Finding which of the 13 crystals of four elements has a volume per atom of 12.26 Å³, within 0.80 Å³, meant calculating the candidates one after the other, which I did with PBE in VASP 6.6.1. Below is a table of the candidates with their mean atomic mass, known in advance.

```
candidate	structure	mean atomic mass (u)
Mg2ZnCdTe4	Pm	92.10
NaLaHf2O6	Cmmm	61.49
K2CaZrO4	F-43m	34.19
HfSi2SnO8	P2_1	40.11
Na2LiAsO4	P-6m2	23.98
CrWTeO9	P3m1	42.29
La2TeSO2	Aem2	78.25
Ba2ZrPbO6	Fm-3m	66.91
CdSn4Te4S	R3m	112.97
Sc4AlInFe2	Pmmm	54.16
LuYAl2O6	I-42m	41.38
Cr2W2P3N	P3m1	72.33
Al3Ga2BN6	P31m	26.27
```

Among crystals of four elements, a higher mean atomic mass has mostly gone with a larger volume per atom in earlier results, which helped decide which candidate to try.

The search began with K2CaZrO4, at 27.06 Å³.

That is too high, so next I took a crystal with a lower mean atomic mass: Na2LiAsO4, whose mean atomic mass is 23.98 u. It gave 12.14 Å³.

This is therefore the crystal the search was meant to find, reached after two runs.